The target is an ionisation energy of 7.83 eV, within 0.10 eV, among 12 films with (010) faces. Calculations with HSEsol in VASP were done for one candidate at a time. Before these calculations, the structures were relaxed using a different method, PBEsol.

Values of the band gap from earlier calculations are available for all the candidates and are listed in the table.

```
candidate	crystal structure	film	band gap (eV)
Sn2Sb2Te5(010)	Cm	12.4 Å	0.84
HfTiO4(010)	P2_12_12	5.1 Å	4.59
TiSiO4(010)	Cmmm	9.5 Å	1.94
Si5Ge(010)	Imm2	11.6 Å, H-capped	1.51
ScInCu2O4(010)	C2/m	4.9 Å	1.82
Ge2SeS(010)	Cm	7.7 Å	1.25
Si3GeC2(010)	Cc	15.1 Å	0.31
RuP2(010)	Pnnm	11.7 Å	1.06
Sc5Al5In10As4N16(010)	–	8 Å, As at the surface	1.88
RbHfAgTe3(010)	P2_1/m	4.2 Å	2.22
SnPb2S3(010)	Immm	8.8 Å	1.00
Ge3TeSeS(010)	Cm	4.0 Å	1.50
```

Earlier results for films with (010) faces show that those with a larger band gap mostly have a higher ionisation energy, and this was used to guide the choice of candidates.

The calculation for RbHfAgTe3(010), the first candidate, gives 5.76 eV. The result falls short of the target, so HfTiO4(010) was chosen for its larger band gap (4.59 eV). It gives 7.87 eV. This is close enough to 7.83 eV to meet the tolerance, so this crystal is the one that was wanted.